We calculate the shear modulus of 10 crystals that contain chlorine with SevenNet-l3i5 in SevenNet 0.13.0, one candidate at a time, until one comes within 0.60 GPa of 11.78 GPa.

Each candidate's mean nearest-neighbour distance is known from previous calculations and is listed below.

```
candidate           structure  mean nearest-neighbour distance (Å)
KPbCl3       cubic perovskite                                3.084
Sb4PClO4                 C2/m                                2.282
Na2BrCl                P4/mmm                                2.935
K3TlCl4                 Pm-3m                                3.221
BaSrCl2F2                Imma                                2.767
Y4SbClO4                 C2/m                                2.423
Cs2WCl6                 Fm-3m                                2.701
Na4MnTe2Cl2            I4/mmm                                2.766
Cu2ICl                 Pmc2_1                                2.434
Na6Te2ClO8F             Fm-3m                                2.093
```

For crystals that contain chlorine, earlier calculations suggest that as mean nearest-neighbour distance rises, shear modulus tends to fall. The choice of the next candidate follows this trend. First up is Y4SbClO4. The calculation gives a shear modulus of 24.13 GPa. The result is above the target. Next is KPbCl3, whose mean nearest-neighbour distance is larger at 3.084 Å, and it comes out at 8.48 GPa. The last two results, joined by a straight line, point to a mean nearest-neighbour distance near 2.945 Å. Running Na2BrCl, whose mean nearest-neighbour distance of 2.935 Å is the nearest among those left, gives 11.62 GPa. That meets the target: Na2BrCl gives 11.62 GPa. The search took three runs.